A wanted transverse speed of sound among crystals of two elements: search notes

Among 10 crystals of two elements, I want the one whose transverse speed of sound comes to 2.37 km/s within 0.08 km/s. The transverse speed of sound is calculated with PET-OMat-S in UPET, candidate by candidate.

For all candidates the mean atomic mass is known beforehand, as listed here:

```
candidate    structure  mean atomic mass (u)
TiFe         CsCl type                 51.86
MnCo3             Pmmm                 57.93
LaRh5           P6/mmm                108.91
GaP           wurtzite                 50.35
HgS          rock salt                116.33
CoRu                Cm                 80.00
Hf6C5             C2/m                102.82
InBi         NiAs type                161.90
CdS          rock salt                 72.23
HfIr2      cubic Laves                187.64
```

Among crystals of two elements, a higher mean atomic mass has mostly gone with a lower transverse speed of sound in earlier results, so I let the mean atomic mass guide my choice. Run 1 is GaP, giving 3.44 km/s. The result is too high. Next is Hf6C5, with a mean atomic mass of 102.82 u, which is higher. It gives 3.48 km/s. Against the rule of thumb, Hf6C5 takes me further from the target. The mean atomic mass alone does not decide it, and I go on. Since the value is too high, I pick InBi, whose mean atomic mass is higher at 161.90 u. Result: 0.85 km/s. Linear estimate: a mean atomic mass of about 127.75 u. Among the remaining crystals HgS comes closest at 116.33 u. It gives 1.56 km/s. That is below the target. I move to a lower mean atomic mass and take LaRh5 (108.91 u), which gives 2.41 km/s. This is the crystal sought. Search finished after five runs.